# Which of the crystals of space group P2_1 reaches the wanted minimum direct gap

The goal is to find, among 9 crystals of space group P2_1, one with a minimum direct gap of 3.3 eV ± 0.2 eV. Each candidate is calculated with PBE in GPAW. Structure relaxation was done earlier, with PBEsol. The mean atomic mass of each candidate is already known:

| candidate | mean atomic mass (u) |
|---|---|
| WTeO6 | 51 |
| SiO2 | 20 |
| Cd2SiGeN4 | 48 |
| HfSnS4 | 71 |
| MgZnSi2N4 | 25 |
| SiCO4 | 17 |
| Cd3Se3O10 | 46 |
| YTaO4 | 56 |
| LuNbO4 | 55 |

Among crystals of space group P2_1, a higher mean atomic mass has mostly gone with a smaller minimum direct gap in earlier results. The search uses this to pick candidates. Starting with LuNbO4, we obtain a minimum direct gap of 2.8 eV. Below the target, so the search turns to a lower mean atomic mass. WTeO6, at 51 u, yields 1.6 eV. For WTeO6, the result moved the wrong way. The mean atomic mass is evidently not the only factor. Since the value is too low, we choose MgZnSi2N4, whose mean atomic mass is lower at 25 u. The result is 4.1 eV. Too high. The next candidate, Cd3Se3O10, has a higher mean atomic mass of 46 u and gives 3.2 eV. This crystal meets the target of 3.3 eV within tolerance, so the search stops.